Among 8 crystals that contain aluminium, we look for a density of states near the Fermi level of 0.638 states/eV per atom within 0.040 states/eV per atom. Candidates are run one after another, with LDA (VWN) in FLEUR. Before the calculations, the structures were relaxed with r2SCAN.

We already have the mean atomic mass for each crystal, listed below.

| candidate | mean atomic mass (u) |
|---|---|
| Al2Co (antifluorite) | 38 |
| Al2CoRu (Heusler) | 53 |
| AlP (rock salt) | 29 |
| Nb6AlIn (Pm-3) | 87 |
| AlRe3 (Cmcm) | 146 |
| Nb6AlSn (Pm-3) | 88 |
| AlP (WC type) | 29 |
| Ti2AlC (P6_3/mmc) | 34 |

We use a trend from earlier results for crystals that contain aluminium: where the mean atomic mass is higher, the density of states near the Fermi level is mostly higher. We start with AlP (WC type), which gives 0.304 states/eV per atom. Too low. Next is Al2CoRu, whose mean atomic mass is higher, at 53 u. The result is 0.606 states/eV per atom. This crystal fits, and the search is done after two runs.